This search looks for the strain along [1-100] under uniaxial stress at which the transverse strain of Nb2W2SeS7 (P3m1) equals -0.546 %, to within 0.060 %. All runs are done with PBE+D3(BJ) in VASP 6.6.1. A run can be set up at -3, -1.5, +1.5 and +3 %, but not at any other setting.

The search starts at +1.5 %. The result is -0.281 %. So far the result is too high. It is known that a crystal that is stretched in one direction usually shrinks across it. This points to +3 % as the next setting, which gives -0.528 %. This is within the tolerance. The search is complete.